Finding the share of O replaced by S that gives WO3 (ReO3 type) a chosen volume per atom

Using SOGGA in VASP, we look for the share of O replaced by S that brings the volume per atom of WO3 (ReO3 type) to 20.367 Å³, within 0.500 Å³. You may choose only among 0, 33.3, 66.7, 83.3 and 100 %, since no other settings can be run.

The search begins with a run at 83.3 %, which gives 22.499 Å³.

We are above the target, but one run cannot tell us the direction. A second run at 33.3 % gives 16.880 Å³.

From the last two runs, a linear estimate gives about 64 %. The run at 66.7 %, the nearest setting available, yields 20.471 Å³.

With this result close enough to 20.367 Å³, the search ends after three runs.

Here is an overview of all the runs, given in the same order as they were made.

| share replaced (%) | volume per atom (Å³) |
|---|---|
| 83.3 | 22.499 |
| 33.3 | 16.880 |
| 66.7 | 20.471 |